The task is to find the biaxial strain in the (100) plane at which Si2Ge3C3 (Pm) has a density of 4.608 g/cm³. A deviation of 0.005 g/cm³ is allowed. Each run is a calculation with MACE-MPA-0, done in MACE 0.3.16. Calculations are available only at 0, +0.8, +1.6 and +2.4 %.

The first run is at +1.6 %. It gives 4.570 g/cm³. We have a value that is too low. It is known that stretching a crystal usually lowers its density. This points to +0.8 % as the next setting. That run gives 4.598 g/cm³.

Right direction, not far enough. Next is 0 %, which gives 4.625 g/cm³. No setting meets the tolerance. The target 4.608 g/cm³ falls between the results for 0 % and +0.8 %, which are neighbouring settings. The closer of the two is +0.8 %. It gives 4.598 g/cm³. A linear estimate puts the target at about +0.50 %.